**Search for the share of Si replaced by Pb that sets the density of Si3GeSnC3 (Pmm2)**

Using PBEsol in VASP 6.6.1, runs at several settings of the share of Si replaced by Pb are made until the density of Si3GeSnC3 (Pmm2) lies within 0.30 g/cm³ of 6.92 g/cm³. Calculations are available only at 0, 33.3, 66.7 and 100 %.

At 100 %, the first run yields 8.65 g/cm³.

With the extreme setting already giving too high a value, only settings in one direction are left to test. Next is 33.3 %, with a result of 6.43 g/cm³.

The runs at 33.3 % and 100 % lie on either side of the target. At 66.7 %, between them, the value is 7.69 g/cm³.

Between the adjacent settings 33.3 % and 66.7 % the result crosses 6.92 g/cm³, but neither run is within the tolerance. Of the two, 33.3 % comes closest with 6.43 g/cm³. Interpolating linearly, the target would be reached near 46 %.

The table below lists all runs described above, in the order in which they were performed.

```
share replaced (%)  density (g/cm³)
100                            8.65
33.3                           6.43
66.7                           7.69
```